Tuning CoNi2RuSi8 (R-3m) to a wanted volume per atom by varying the biaxial strain in the (11-20) plane

We want the biaxial strain in the (11-20) plane at which CoNi2RuSi8 (R-3m) has a volume per atom of 14.078 Å³, give or take 0.020 Å³. The runs below use PBE in VASP 6.6.1. The settings available are 0, +1.2, +2.4 and +3.6 %. No other values can be run.

At 0 % the result is 13.644 Å³. The value so far is too low. Since stretching a crystal usually gives it more volume, the next setting to try is +1.2 %, and that gives 13.807 Å³. From the last two results, a straight line hits the target at roughly +3.2 %. The nearest setting, +3.6 %, gives 14.080 Å³. That meets the target within the tolerance, and the search ends here.